For SiO2 (C2), we look for the biaxial strain in the (001) plane that brings the volume per atom to 17.26 Å³, to within 0.04 Å³, using PBE calculations in VASP 6.6.1. The available settings are limited to -2, -1, 0, +1 and +2 %.

We start at 0 %, which gives 17.51 Å³. The value so far is too high. Since stretching a crystal usually gives it more volume, the next run uses -2 %, which gives 17.06 Å³. A linear estimate from the last two runs points to about -1.1 %. The closest setting we can use is -1 %, and it gives 17.28 Å³. This is close enough to 17.26 Å³, and the search ends.